We look for the biaxial strain in the (0001) plane at which VMoSe2S2 (P3m1) has a mean nearest-neighbour distance of 2.410 Å. A difference of 0.001 Å is allowed. The runs use PBE+D3(BJ) in GPAW. The available settings are -0.75, 0, +0.75 and +1.5 %. Runs at any other setting are not possible.

We start at +0.75 %. The result is 2.421 Å. From physics we know that stretching a crystal usually moves its atoms apart. The current value is too high, so we move to -0.75 %. The result is 2.410 Å. The value matches 2.410 Å within the tolerance, and no further run is needed.